### Finding a crystal of the required volume per atom among crystals of three elements

We are looking for a crystal with a volume per atom of 12.72 Å³, give or take 0.20 Å³, among 12 crystals of three elements. Each candidate is calculated in turn with EAM, using LAMMPS.

The mean atomic mass is available for all the candidates, as follows.

```
candidate  structure  mean atomic mass (u)
Fe6AgPt       P4/mmm                 79.75
Fe2CoNi      Heusler                 57.33
Fe2CoCu       I4/mmm                 58.54
Fe12PdPt3     I4/mmm                 85.11
Cu2AgPt         Pmm2                107.51
CoNi5Cu2          Pm                 59.94
TaAl10Cu         R-3                 42.86
Co3NiCu4          Pm                 61.21
Fe2CoPt         Pmm2                 91.43
Co3PdPt2        P3m1                112.23
Fe2Ni2Pt        R-3m                 84.83
Ag6AuPd       P4/mmm                118.83
```

For crystals of three elements, earlier data show a larger volume per atom mostly accompanying a higher mean atomic mass. That trend informs which candidate comes next. Starting with CoNi5Cu2: 11.13 Å³. Below target, hence a candidate with a higher mean atomic mass: Fe6AgPt, with 79.75 u, giving 12.77 Å³. This crystal meets the target of 12.72 Å³, so no further candidates need checking.